For Ba3HfTi2O9 (Pmm2), we want the biaxial strain in the (001) plane at which its volume per atom equals 13.627 Å³ within 0.020 Å³. Runs with r2SCAN in VASP settle this. Calculations were possible only at -0.8, 0, +0.8 and +1.6 %.

Starting with 0 %, we get 13.504 Å³. The value so far is too low. Since stretching a crystal usually gives it more volume, the next setting should lie on the side that corrects this, so we try +0.8 %, which gives 13.632 Å³. The result is within the tolerance, so the search is complete after two runs in total.